The aim is to find the biaxial strain in the (001) plane at which LiInTeO (Pmm2) has a mean nearest-neighbour distance of 2.309 Å, within 0.001 Å. The mean nearest-neighbour distance is calculated with PBE in the unnamed code. The settings at which a run can be performed are -2.25, -1.5, -0.75 and 0 %, and no intermediate values are available.

Run 1 is made at 0 %. Result: 2.319 Å. The current value is too high. Since stretching a crystal usually moves its atoms apart, the next run moves to −0.75 %, which gives 2.315 Å.

The direction was right, the step too short. A run at −1.5 % gives 2.311 Å. Still short of the target, so the setting is pushed further to −2.25 %. Result: 2.306 Å. Final state of the search: no setting within the tolerance. The results for the neighbouring settings −2.25 % and −1.5 % enclose 2.309 Å. Of the two, −1.5 % comes closest, at 2.311 Å. The straight-line estimate for reaching the target is about −1.80 %.